### A crystal with a target density among crystals of space group P4/mmm that contain oxygen

This section asks which of 12 crystals of space group P4/mmm that contain oxygen reaches a density of 8.2 g/cm³, to within 0.1 g/cm³. Candidates are calculated one by one with PET-OMAD-S in UPET 0.3.1.

For all candidates, the mean atomic mass is known in advance. It is listed in the following table.

| candidate | mean atomic mass (u) |
|---|---|
| BaTi2PbO6 | 53.63 |
| Sr2VInO6 | 43.70 |
| Ca2SO | 32.05 |
| Ti2GePbO6 | 47.16 |
| ZrAl2PbO6 | 44.84 |
| CaTi2PbO6 | 43.90 |
| SrTi2PbO6 | 48.65 |
| ScAlBi2O6 | 58.59 |
| NaInO | 51.27 |
| Ba3ZrTi2O9 | 49.53 |
| MoTeO6 | 39.94 |
| Sr2TiPbO6 | 52.63 |

Within crystals of space group P4/mmm that contain oxygen, earlier results show a trend. Those whose mean atomic mass is higher mostly have a density that is higher. This trend guides which candidate is taken next.

The first candidate, Sr2TiPbO6, gives 6.5 g/cm³. Being below the target, this calls for a candidate with a higher mean atomic mass. ScAlBi2O6, at 58.59 u, gives 8.2 g/cm³. The target was 8.2 g/cm³, and this result lies within the tolerance. This crystal is therefore the one that was sought.